I wanted the biaxial strain in the (001) plane at which ZrHfTiN3 (Imm2) has a density of 8.759 g/cm³, to within 0.020 g/cm³. To find it, I ran rev-vdW-DF2 in CP2K. I have -1.5, -0.75, 0, +0.75 and +1.5 % to choose from when setting up runs, and nothing in between.

Starting at +0.75 %, I get 8.835 g/cm³. The result so far is too high. Since stretching a crystal usually lowers its density, I moved to +1.5 %, which gives 8.749 g/cm³. The target of 8.759 g/cm³ is met within the tolerance, and the search stops. For exactly 8.759 g/cm³, interpolation between the runs gives about +1.413 %.